### On the strain along [0001] under uniaxial stress required for a prescribed volume per atom of TaMoTe2S2 (P-6m2)

This study seeks the strain along [0001] under uniaxial stress that brings the volume per atom of TaMoTe2S2 (P-6m2) to 21.70 Å³, within 0.03 Å³, by means of rev-vdW-DF2 calculations with VASP. The set of settings at which runs were possible comprises -1.6, -0.8, 0, +0.8 and +1.6 % and no others.

An initial calculation at 0 % yields 21.54 Å³. The current value is too low. As stretching a crystal usually gives it more volume, the appropriate next setting is +1.6 %, for which the calculation returned 21.83 Å³. From a linear estimate through the last two points, the target is expected near +0.88 %. We therefore run at +0.8 %, the closest available setting, and obtain 21.69 Å³. With this result inside the tolerance, the search is complete after three runs in total.